We look for the strain along [010] under uniaxial stress that brings the band gap of Ge3SnO8 (Immm) to 0.90 eV, within 0.01 eV, using PBE+D3(BJ) calculations in SIESTA 5.4.2. All calculations use structures relaxed earlier with PBEsol. The accessible settings are limited to -0.8, 0, +0.8 and +1.6 %.

First run: 0 %, giving 0.98 eV. Since the value is too high and the direction is not yet known, the next run is at +1.6 %. It gives 0.90 eV. That is within the tolerance. The search stops here, after two runs.